### Finding the strain along [0001] under uniaxial stress that gives SiC (P6_3mc) the wanted density

We want the strain along [0001] under uniaxial stress at which SiC (P6_3mc) has a density of 3.29 g/cm³, within 0.01 g/cm³. The calculations for this are done with r2SCAN+D3(BJ) in the unnamed code. The available settings are -4.5, -3, -1.5 and 0 %, and runs can only be done at these values.

Our first run is at 0 %. It gives 3.25 g/cm³. The current result is too low. We can use what we know, namely that stretching a crystal usually lowers its density, to pick -3 % as the next setting. It gives 3.33 g/cm³. With a straight line through the two latest results, we expect the target near -1.5 %. The nearest setting we have is -1.5 %, and there we get 3.29 g/cm³. We have hit the target of 3.29 g/cm³ closely enough, so no more runs are needed. In total the search took three runs.

Below you will find all of the runs above, listed in the order in which they were done.

| strain (%) | density (g/cm³) |
|---|---|
| 0 | 3.25 |
| -3 | 3.33 |
| -1.5 | 3.29 |